The target is a minimum direct gap of 1.71 eV for NbBiO4 (I-4m2). A deviation of up to 0.02 eV is acceptable. We change the pressure and calculate with RPBE in VASP. All structures had been relaxed in advance. That relaxation used PBE, a different method. Only the following settings can be chosen for a run: 0, 5, 10, 15 and 20 GPa.

Let us start with 0 GPa. The result is 1.88 eV. The first run sat at one end of the range of settings, and its result came out too high. That leaves settings on one side only. The next run, at 10 GPa, gives 1.71 eV. We have hit the target within the tolerance. The search is over.